## Finding the pressure that gives Co3Cu5 (P-6m2) a chosen volume per atom

We look for the pressure at which the volume per atom of Co3Cu5 (P-6m2) reaches 12.0 Å³, within 0.1 Å³, using MEAM in LAMMPS 22 Jul 2025. The available settings are 0, 4, 8 and 12 GPa, and runs are limited to these.

Starting at 0 GPa, the calculation yields 12.9 Å³. It is known that pressure lowers the volume per atom. As the current value is too high, the search moves to 4 GPa and obtains 12.6 Å³. Next, a linear estimate: about 12.0 GPa. The nearest available setting is 12 GPa, and it gives 12.0 Å³. That is close enough to the target of 12.0 Å³, and the search stops here.

For reference, all runs appear in the following table in order of execution.

```
pressure (GPa)  volume per atom (Å³)
0                               12.9
4                               12.6
12                              12.0
```